For BN (Fmm2) I look for the pressure that brings the lattice parameter c to 4.3070 Å within 0.0009 Å. The runs are LDA calculations done in Quantum ESPRESSO. Only the settings 0, 1, 2, 3 and 4 GPa are open to calculation.

A first calculation at 4 GPa yields 4.2888 Å. The value so far is too low. Since pressure usually shortens the lattice parameters, I move to 3 GPa, which gives 4.2929 Å. A linear estimate from the last two runs puts the target near -0.4 GPa. I run at 0 GPa, the closest available setting, and get 4.3064 Å. This is within the tolerance, so I stop here.